Search over pressure for Al5BN6 (P3m1). Goal: volume per atom = 9.44 Å³ within 0.02 Å³. Runs: PBEsol, VASP. Runs are available only at 0, 2.5, 5, 7.5 and 10 GPa.

The first calculation, at 0 GPa, gives 9.75 Å³. Value so far is too high. Since pressure lowers the volume per atom, the next setting is 5 GPa, which gives 9.53 Å³. From a linear fit to the last two runs, target near 7.0 GPa. Closest setting 7.5 GPa gives 9.44 Å³. The result is close enough to 9.44 Å³. Search ends.